# Picking out one of the crystals of space group I-4m2 by its elastic constant C33

We're looking among 11 crystals of space group I-4m2 for one with an elastic constant C33 of 92 GPa, to within 10 GPa. We work through them one by one, using MACE-MPA-0 in MACE. The table below collects the formation energy of the candidates, as found in earlier calculations.

```
candidate   formation energy (eV/atom)
Zr2HfSiO8                      -3.2603
In5As4P                        -0.2428
LuNbSi2O8                      -3.0554
AlIn2Sb2P                      -0.1543
TiMnN                          -0.8200
SnSbO4                         -1.5530
NbAl2Pt                        -0.5859
Pd3Pt3Sb2                      -0.3082
HfGe2SnO8                      -2.2048
Mg2HgTe2Se                     -0.7446
TaAlO4                         -3.0425
```

Looking at earlier results for crystals of space group I-4m2, we see that a higher formation energy usually comes with a lower elastic constant C33. That tells us where to look.

Our first calculation is for Mg2HgTe2Se, and it gives 48 GPa. This is too low. A crystal with a lower formation energy is next. This is TiMnN, with a formation energy of -0.8200 eV/atom. It gives 91 GPa. This one meets the target of 92 GPa within the tolerance, which makes it the crystal we were after.